Which strain along [110] under uniaxial stress gives FeCoNi5Pt (P4/mmm) the required density

PET-OMat-S calculations in UPET locate the strain along [110] under uniaxial stress that gives FeCoNi5Pt (P4/mmm) a density of 10.94 g/cm³, within 0.01 g/cm³. We can run calculations only at -2.4, -1.2, 0, +1.2 and +2.4 %.

We start at 0 % and obtain 10.81 g/cm³.

The current result is too low, and stretching a crystal usually lowers its density. The search therefore tries −2.4 % next and obtains 10.94 g/cm³.

The result lies within the tolerance, which ends the search after two runs.